We look for the pressure that gives YNi2Si2 (I4/mmm) a change in volume per atom of −3.8 %, within 0.2 %. Each run is a PBEsol calculation in VASP 6.6.1. Runs were possible at a fixed set of settings only. These were 2, 4, 6 and 8 GPa.

The search begins at 8 GPa, with a result of −4.7 %. A value that is too low at an end of the range leaves just one direction to go. So the search moves to 4 GPa. This run gives −2.5 %.

A linear estimate puts the target at roughly 6.4 GPa. We try 6 GPa, the nearest setting, and get −3.7 %. That meets the target of −3.8 %, so the search is over.